Among 10 crystals of space group P-3m1, I looked for one with a mean nearest-neighbour distance of 1.93 Å, within 0.03 Å, calculating the mean nearest-neighbour distance with MACE-MPA-0 in MACE 0.3.16 for one candidate at a time.

The table below lists the mean atomic mass of each candidate, which was known beforehand:

```
candidate	mean atomic mass (u)
Hf3V3Al6C10	44.10
YGaCu2O4	43.71
Ni4Te3Se	87.07
BaCd2Sb2	121.13
Hf4Ru2BN	117.61
CuAu5Sn6	146.72
Hf2GeO6	58.40
Hf4W2BN	138.31
MgCd2O3	49.52
MgZn2Te3	89.64
```

For crystals of space group P-3m1, earlier results indicate that the mean nearest-neighbour distance is mostly larger where the mean atomic mass is higher. The choice of candidates followed this.

The first calculation, for MgCd2O3, gave 2.27 Å.

That is too high, so I took a crystal with a lower mean atomic mass next: YGaCu2O4, with a mean atomic mass of 43.71 u. It gave 1.93 Å.

The search can stop here, as this crystal matches the target value, 1.93 Å.